## Finding the biaxial strain in the (110) plane that gives W3MoO12 (I4mm) a desired density

For W3MoO12 (I4mm), we searched for the biaxial strain in the (110) plane that brings the density to 6.350 g/cm³, allowing a deviation of 0.010 g/cm³, using r2SCAN as implemented in VASP. Runs are available at -2, -1, 0, +1 and +2 % and at no other settings.

At 0 %, the starting point, the result is 6.206 g/cm³. The value so far is too low. Since stretching a crystal usually lowers its density, the next run moved to −1 %, which gave 6.282 g/cm³. A straight line through the last two runs reaches the target at about −1.9 %. The nearest available setting is −2 %, which gives 6.356 g/cm³. The result falls within the tolerance, so this setting is the one we keep.